We now ask at which share of Bi replaced by Pb the lattice parameter a of Bi (R-3m) reaches 4.615 Å, to within 0.001 Å, and we answer this with calculations using SevenNet-0 in SevenNet. We should keep in mind that runs are possible only at 0, 3.12, 6.25 and 12.5 %.

The first run, at 3.12 %, gives 4.612 Å. The value is below the target, but from one run alone we cannot tell in which direction to go. A second run at 6.25 % gives 4.615 Å. That falls within the tolerance, so no further runs are needed, and the search is complete after two runs.